## Searching among films that contain tellurium for a given electron affinity

One of 10 films that contain tellurium is wanted whose electron affinity is 2.998 eV within 0.030 eV. The electron affinity comes from RPBE runs in SIESTA, one crystal per run. Before the property calculations, each structure was relaxed with PBE.

The band gap of each candidate is known from earlier calculations:

\begin{tabular}{lrrr}
\hline
candidate & crystal structure & film & band gap (eV) \\
\hline
Mg2ZnHgTe4(11-20) & R3m & 4.6 Å & 2.50 \\
CdPbTe2(11-20) & R-3m & 9.0 Å & 0.85 \\
TlBiTe2(10-10) & R-3m & 6.6 Å & 0.15 \\
MgZn4Te5(11-20) & R3m & 8.8 Å & 2.21 \\
GaCuTeSe(010) & Cc & 4.2 Å & 1.63 \\
Mg3Cd3Te2SeS3(10-10) & P31m & 6.5 Å & 2.38 \\
Mg2Cd2TeSe3(11-20) & P3m1 & 4.4 Å & 2.83 \\
La2ZnP2Te(11-20) & P-6m2 & 4.6 Å & 1.29 \\
Ag2Te(001) & P2\_1/c & 7.7 Å & 0.64 \\
Mg2Zn2HgTe5(11-20) & R3m & 4.5 Å & 2.51 \\
\hline
\end{tabular}

Earlier results for films that contain tellurium show that those with a larger band gap mostly have a smaller electron affinity. This guides the choice of candidates.

The calculation for Mg3Cd3Te2SeS3(10-10), the first candidate, yields 3.323 eV. Too high, so next comes a crystal with a larger band gap: Mg2Zn2HgTe5(11-20), at 2.51 eV. It gives 2.995 eV. This crystal is the one sought, and the search ends here.